The question was which of 11 crystals of space group R3m that contain carbon had a density of 11.88 g/cm³, within 0.20 g/cm³. It was answered by PBEsol calculations in the unnamed plane-wave code, one candidate after another. The following table lists the mean atomic mass of each candidate, which was known before any calculation.

\begin{tabular}{lr}
\hline
candidate & mean atomic mass (u) \\
\hline
HfSiC2 & 57.6 \\
ZrTaCN & 74.5 \\
Ge4PbC5 & 55.8 \\
HfVMoC2 & 69.9 \\
GePb2C & 124.8 \\
NbRuCN & 55.0 \\
TaNbVC2 & 69.8 \\
HfTaVC2 & 86.9 \\
CeB3C3 & 29.8 \\
ZrHfAl4C5 & 39.8 \\
Tl8Te2SeC4S & 128.1 \\
\hline
\end{tabular}

Among crystals of space group R3m that contain carbon, a higher mean atomic mass mostly went with a higher density in earlier results, and the search made use of this.

The first candidate was ZrTaCN, with a density of 10.83 g/cm³.

The result was below the target, and the next candidate was chosen with a higher mean atomic mass. This was HfTaVC2 (86.9 u), which gave 11.79 g/cm³.

This was the crystal that had been looked for, and the search ended after two runs.